The aim of this search is to find the strain along [11-20] under uniaxial stress at which the minimum direct gap of Mg2Zn3SeS4 (R3m) reaches 1.587 eV, within 0.009 eV. Each run is a PBE calculation in VASP. The set of settings for which runs can be carried out is fixed to 0, +1.5, +3 and +4.5 %.

At 0 %, the first calculation gives 1.758 eV. Because the first run was made at an extreme setting and came out too high, every remaining choice lies on one side of it. The workflow therefore moves to +1.5 %, and this run returns 1.698 eV.

A straight line through the last two runs reaches the target at about +4.3 %. The nearest available setting is +4.5 %, which gives 1.586 eV. This result is within the tolerance, so the search ends here.